Calculations with HSE06@PBE in GPAW are used to identify, among 16 films with (11-20) faces, a crystal with an ionisation energy of 5.5 eV, within 0.1 eV. Candidates are taken one at a time. The crystal structures were relaxed beforehand with PBEsol, a different method from the one used for these values.

Values of band gap from earlier calculations are available for all candidates and are given below.

| candidate | crystal structure | film | band gap (eV) |
|---|---|---|---|
| LiAlS2(11-20) | P3m1 | 9.4 Å | 3.38 |
| MgSe(11-20) | wurtzite | 4.2 Å | 4.01 |
| Al3InN4(11-20) | P3m1 | 6.4 Å | 2.62 |
| MgCdSeS(11-20) | – | 8 Å, Se at the surface | 2.96 |
| Zn2TeS(11-20) | P3m1 | 8.1 Å | 2.85 |
| HfSiC2(11-20) | P6_3mc | 8.4 Å | 1.26 |
| B2PN(11-20) | P3m1 | 8.6 Å | 1.64 |
| SrBiSbO6(11-20) | P312 | 5.4 Å | 2.97 |
| SnC(11-20) | wurtzite | 3.5 Å, H-capped | 4.60 |
| InAlSb2(11-20) | R3m | 11.2 Å | 1.04 |
| Li2In2SeS3(11-20) | – | 8 Å, Se at the surface | 3.33 |
| Zn2CdHgS4(11-20) | P3m1 | 7.9 Å | 2.78 |
| Mg2SeS(11-20) | R-3m | 3.8 Å | 2.83 |
| AlInP2(11-20) | P3m1 | 14.0 Å | 1.97 |
| CsKBr2(11-20) | P-3m1 | 9.4 Å | 5.15 |
| GaAlAs2(11-20) | R3m | 8.0 Å | 1.67 |

Among films with (11-20) faces, earlier calculations indicate that those with a larger band gap generally also have a higher ionisation energy, and the selection was made on this basis.

For the first candidate, HfSiC2(11-20), the ionisation energy comes out as 4.0 eV. The value falls short of the target. The next candidate therefore has a larger band gap: MgCdSeS(11-20), at 2.96 eV, which gives 6.6 eV. A linear estimate based on the two most recent results suggests a band gap near 2.24 eV. Calculated next is AlInP2(11-20), the nearest remaining at 1.97 eV, giving 5.7 eV. By a straight line through the last two points, the target corresponds to a band gap of about 1.75 eV. GaAlAs2(11-20), with 1.67 eV, is the closest of the remaining crystals and gives 5.5 eV. Its value lies within the tolerance, and it is thus the crystal sought.